We want the strain along [0001] under uniaxial stress at which the minimum direct gap of K2SeO (P6_3mc) comes to 0.79 eV, give or take 0.01 eV, and we are finding it with LDA in VASP 6.6.1. For now, the set of settings we can run is limited to -1.6, -0.8, 0, +0.8 and +1.6 %.

We started at 0 % and got 0.76 eV. This falls short of the target, and a single run gives no direction, so we added a run at -1.6 %. The result is 0.81 eV. Following a straight line through the last two runs, the target should be near -0.96 %. At -0.8 %, the nearest setting available, we get 0.79 eV. This is close enough to the target of 0.79 eV, and we stop after three runs.

All runs from this round are collected below, oldest first.

| strain (%) | minimum direct gap (eV) |
|---|---|
| 0 | 0.76 |
| -1.6 | 0.81 |
| -0.8 | 0.79 |